The question is which of these 12 films that contain nickel has a maximum atomic spin moment of 0.8 μB, within 0.1 μB. The maximum atomic spin moment is calculated with PBE in SIESTA, one candidate at a time.

Earlier calculations give the density of states near the Fermi level for every candidate, listed below.

| candidate | crystal structure | film | DOS within 0.2 eV of the Fermi level (states/eV per atom) |
|---|---|---|---|
| Fe2Co3Ni3(111) | – | 8 Å, Co at the surface | 0.968 |
| CoNiCuIr(110) | Pmm2 | 6.4 Å | 1.395 |
| Co2Ni2Cu(001) | – | 12 Å, Co at the surface | 1.155 |
| Cr2Ni5Mo3Si5(110) | – | 10 Å, Cr at the surface | 1.032 |
| V2Ni5Mo3Si5(110) | – | 10 Å, V at the surface | 1.357 |
| FeCoNi(001) | P2/m | 12.3 Å | 0.842 |
| MnAl2Ni(110) | P4/mmm | 5.9 Å | 0.774 |
| Ni5Pt(100) | Cmmm | 7.2 Å | 1.729 |
| FeNi3(111) | – | 8 Å, Ni at the surface | 0.827 |
| TlNi2SO(101) | – | 7 Å, O at the surface | 0.911 |
| Fe2NiPt3(001) | P2/m | 13.2 Å | 1.017 |
| Co2Ni3Cu2(11-20) | R3m | 6.2 Å | 1.174 |

The choice follows a trend seen in earlier results for films that contain nickel: those with a higher density of states near the Fermi level mostly have a smaller maximum atomic spin moment.

1. I started with V2Ni5Mo3Si5(110) and got a maximum atomic spin moment of 2.2 μB.
2. The result is above the target, so I moved to a crystal with a higher density of states near the Fermi level, namely Ni5Pt(100) at 1.729 states/eV per atom. It gives 0.8 μB.

That matches the target within the tolerance, so the search stops with this crystal.